For Zr (hcp), the biaxial strain in the plane normal to [001] required to bring the volume per atom to 24.2 Å³, within 0.1 Å³, was established by a series of r2SCAN calculations with the unnamed plane-wave code. The available settings are restricted to -2.39, -0.35, 0, +2.16 and +4.16 %.

At 0 %, a value of 23.5 Å³ was obtained. The value obtained so far was too low. Since stretching a crystal usually gives it more volume, the search moved to +4.16 %, which gave 24.8 Å³. From a straight line through the two most recent points, the target is expected at about +2.24 %. The run at +2.16 %, the nearest available setting, yielded 24.2 Å³. This result agrees with the target within the tolerance, so that no further runs were required.